This entry records a search for the pressure at which CoRuSi4 (R-3m) has a lattice parameter c of 19.726 Å, to within 0.020 Å. All runs use PBEsol in VASP. No settings other than 0, 5, 10 and 20 GPa could be computed in this series.

The initial run at 5 GPa returned 20.052 Å. It is known that pressure usually shortens the lattice parameters. As the present value is too high, the search moved to 10 GPa, which gave 19.922 Å.

According to a linear estimate based on the last two runs, the target lies at about 17.5 GPa. The nearest possible setting is 20 GPa, and it gave 19.718 Å. The target is thus met within the tolerance, and the search concludes.